The task was to find the strain along [001] under uniaxial stress at which the Fermi velocity of MnCoPd2 (Pmmm) reached 3.08 ×10⁵ m/s, within 0.01 ×10⁵ m/s. This was determined with PBE calculations in VASP 6.6.1. Runs were possible only at -0.5, 0, +0.5 and +1 %.

A first calculation at 0 % returned 3.04 ×10⁵ m/s. The result fell short of the target, and a single run did not show which way to go. A second run at −0.5 % gave 3.08 ×10⁵ m/s. At −0.5 %, the value of 3.08 ×10⁵ m/s was within tolerance, and the search ended after two runs.